The objective was a minimum direct gap of 3.13 eV (tolerance 0.01 eV) for Cs2InAgCl6 (Fm-3m), adjusted through the pressure. Runs were done in GPAW 26.7.0 with PBE0@PBE. The structures were not relaxed in these runs. They had been relaxed earlier with PBE. Runs were possible only at 0, 0.5, 1, 1.5 and 2 GPa.

At 0 GPa, the initial run yielded 3.16 eV.

The search started from an end setting, where the value was found to be too high. This left settings on one side only. 0.5 GPa followed and yielded 3.13 eV. That value lay within the tolerance, and the search was closed.